At which pressure does the volume per atom of CdTe (wurtzite) come to 32.295 Å³, within 0.100 Å³? We answer this with calculations using Stillinger-Weber in LAMMPS. We restrict the calculations to the settings 0, 0.5, 1, 1.5 and 2 GPa, since the setup admits no others.

At 0 GPa, the first calculation yields 34.432 Å³. The current value is too high. Since pressure lowers the volume per atom, the search moves to 0.5 GPa, which gives 33.838 Å³.

A linear estimate from the last two runs places the target near 1.80 GPa. We run at 2 GPa, the closest setting available, and obtain 32.268 Å³. The result meets the target of 32.295 Å³ within the tolerance, so the search stops here.